We looked for a crystal with a bulk modulus of 29.12 GPa, give or take 2.00 GPa, among 11 crystals that contain magnesium. Candidates were calculated one by one with PBEsol in SIESTA.

The mean nearest-neighbour distance of every candidate is already known from earlier calculations:

```
candidate,mean nearest-neighbour distance (Å)
LiMg2 (P-3m1),3.0782
Mg2AlAgTe4 (I-42m),2.6978
MgZnO2 (P-4m2),1.9812
MgSnSe2 (P4/mmm),2.8891
Mg3ZnSe4 (Pm-3m),2.7217
LiMg2 (P-6m2),3.0645
MgCdGe (half-Heusler),2.7716
MgCdS2 (I-42d),2.4720
MgPbSeS (R3m),2.7803
MgZnSe2 (P4/mmm),2.7063
Mg3Cd5Si4 (P-43m),2.7435
```

Earlier results for crystals that contain magnesium show that those with a larger mean nearest-neighbour distance mostly have a lower bulk modulus. This helps decide which candidate to try next. First up is MgSnSe2. Its bulk modulus comes out at 58.80 GPa. That is too high, so next comes a crystal with a larger mean nearest-neighbour distance: LiMg2 (P-3m1), at 3.0782 Å. It gives 28.80 GPa. This is the crystal the search was after, found after two runs.